**Finding a crystal with a target density of states near the Fermi level among crystals that contain niobium**

Among 9 crystals that contain niobium, we look for one whose density of states near the Fermi level comes to 1.30 states/eV per atom, with a tolerance of 0.04 states/eV per atom. We compute the density of states near the Fermi level candidate by candidate, using PBEsol in GPAW 26.7.0.

The table below lists the mean nearest-neighbour distance for each candidate, taken from earlier calculations.

| candidate | mean nearest-neighbour distance (Å) |
|---|---|
| Ta3Nb3Sn2 (R32) | 2.70 |
| NbRu6Mo (P-6m2) | 2.68 |
| TaNbCo6 (P-6m2) | 2.46 |
| TaNbC2 (R3m) | 2.07 |
| NbPbC2 (P-3m1) | 2.14 |
| Nb4N5 (I4/m) | 2.10 |
| TaNb2C3 (I4/mmm) | 2.21 |
| NbInNi2 (P4/mmm) | 2.63 |
| Ti2Nb3CN4 (Immm) | 2.15 |

Earlier results show a trend for crystals that contain niobium. When their mean nearest-neighbour distance is larger, their density of states near the Fermi level is mostly higher as well, so I let this guide the choice. We begin the search with Ti2Nb3CN4. Its density of states near the Fermi level comes out as 0.42 states/eV per atom. With the result below the target, we turn to a larger mean nearest-neighbour distance. The candidate NbRu6Mo has a mean nearest-neighbour distance of 2.68 Å and gives 1.24 states/eV per atom. This is below the target, so we pick a crystal with a larger mean nearest-neighbour distance next: Ta3Nb3Sn2, with a mean nearest-neighbour distance of 2.70 Å. It gives 1.28 states/eV per atom. The result falls within the tolerance, so this is the crystal the search is after.